This section describes a search for the biaxial strain in the (110) plane at which the calculated bulk modulus of Si3Ge (P-4m2) equals 87 GPa within 1 GPa. All runs used PBEsol as implemented in Quantum ESPRESSO 7.5. Runs are available at 0, +1.2, +2.4 and +3.6 % and at no other settings.

Starting at +2.4 %, we obtain 77 GPa. As the result lies below the target and one point alone does not show which way to proceed, we tried +3.6 % next, obtaining 72 GPa. A linear estimate based on the last two points places the target near 0.0 %. We therefore ran at 0 %, the closest setting available, and obtained 87 GPa. With the target of 87 GPa now matched within the tolerance, the search ends after three runs.